Step by step: matching a target electronic permittivity among crystals of space group R-3m

Among 9 crystals of space group R-3m, we look for one whose electronic permittivity comes to 4.648, allowing 0.200 either way. We calculate the electronic permittivity with PBEsol in the unnamed plane-wave code, one crystal at a time. The table below lists the minimum direct gap of each candidate, known from earlier calculations.

```json
[
  {"candidate": "MgCN2", "minimum direct gap (eV)": 4.49},
  {"candidate": "Na2IF", "minimum direct gap (eV)": 1.75},
  {"candidate": "ScAuO2", "minimum direct gap (eV)": 1.79},
  {"candidate": "Si3Ge3N8", "minimum direct gap (eV)": 1.65},
  {"candidate": "Ge5SnN8", "minimum direct gap (eV)": 1.30},
  {"candidate": "LiAlO2", "minimum direct gap (eV)": 6.49},
  {"candidate": "CdCN2", "minimum direct gap (eV)": 2.39},
  {"candidate": "Cs4ZrGeCl12", "minimum direct gap (eV)": 2.56},
  {"candidate": "Ba3P2O8", "minimum direct gap (eV)": 5.37}
]
```

Among crystals of space group R-3m, a larger minimum direct gap mostly goes together with a lower electronic permittivity, as earlier results show. This gives us a useful hint for choosing the next candidate.

We start with ScAuO2, whose electronic permittivity comes out as 7.725. Since the value exceeds the target, the next candidate should have a larger minimum direct gap. The calculation for MgCN2, whose minimum direct gap is 4.49 eV, gives 3.420. Since the value is too low, a crystal with a smaller minimum direct gap is chosen next. This is Cs4ZrGeCl12, with 2.56 eV, and it gives 3.031. The result for Cs4ZrGeCl12 moved away from the target, against the rule of thumb. So the minimum direct gap is not all that matters here. We continue the search. Since the value is too low, a crystal with a smaller minimum direct gap is chosen next. This is CdCN2, with 2.39 eV, and it gives 4.618. This matches the target of 4.648, so this crystal is the one we were looking for. The search took four runs.